# Tuning the net spin moment per atom of FeNiPt2 (P4/mmm) through the share of Ni replaced by Ag

This search looks for the share of Ni replaced by Ag at which the net spin moment per atom of FeNiPt2 (P4/mmm) equals 1.07 μB, with a tolerance of 0.01 μB. The calculations are done with WC in SIESTA. All structures had been relaxed with PBE before these calculations. Results can be obtained at 0, 33.3, 66.7 and 100 %, but not at intermediate settings.

Starting at 100 %, the calculation returns 1.02 μB.

A value too low at the extreme setting leaves settings on one side only. Of these, 33.3 % comes next. Its result is 1.14 μB.

A linear estimate from the last two results puts the target near 72 %. The closest setting available, 66.7 %, gives 1.07 μB.

The search ends here, after three runs. The result is within the tolerance.

Below, the same runs appear in tabular form, earliest first.

```json
[
  {"share replaced (%)": 100, "net moment per atom (μB)": 1.02},
  {"share replaced (%)": 33.3, "net moment per atom (μB)": 1.14},
  {"share replaced (%)": 66.7, "net moment per atom (μB)": 1.07}
]
```